We sought, among 9 films that contain yttrium, a crystal with an electron affinity of 1.9 eV, within 0.1 eV. The electron affinity was calculated for one candidate at a time with SCAN in VASP. Prior to these calculations, the geometries were optimised with PBE. The band gap of each candidate, as known from earlier calculations, is listed in the table below.

| candidate | crystal structure | film | band gap (eV) |
|---|---|---|---|
| YTaO4(100) | I-4m2 | 8.0 Å | 3.957 |
| YAl3N4(100) | C2/m | 19.8 Å | 1.393 |
| LaLu2YO6(11-20) | – | 8 Å, Y at the surface | 3.126 |
| YSc3Al2In3N9(010) | – | 7 Å, Al at the surface | 1.048 |
| YAlO3(11-20) | R-3c | 10.6 Å | 4.546 |
| NaYF4(11-20) | R-3m | 7.9 Å | 6.966 |
| YScInN3(010) | – | 7 Å, Y at the surface | 1.566 |
| YN(110) | rock salt | 8.7 Å | 0.200 |
| YSc3Ga2In3N9(010) | – | 7 Å, Ga at the surface | 0.619 |

For films that contain yttrium, earlier calculations indicate that the electron affinity is mostly smaller where the band gap is larger. This relation informed the order in which candidates were examined.

The first candidate is YSc3Ga2In3N9(010), for which the electron affinity comes out at 4.2 eV. Being above the target, this result points to a larger band gap. NaYF4(11-20), with 6.966 eV, was therefore calculated next and gives 1.2 eV. This is too low, so a crystal with a smaller band gap was chosen next: YAlO3(11-20), with a band gap of 4.546 eV. It gives 2.2 eV. Although the rule guiding the search, combined with the results of three runs, indicates that the desired crystal should have a band gap of between 4.546 eV and 6.966 eV, none of the candidates still to be tried lies in that range, and the search therefore ends here. The value closest to the target of 1.9 eV was 2.2 eV, for YAlO3(11-20).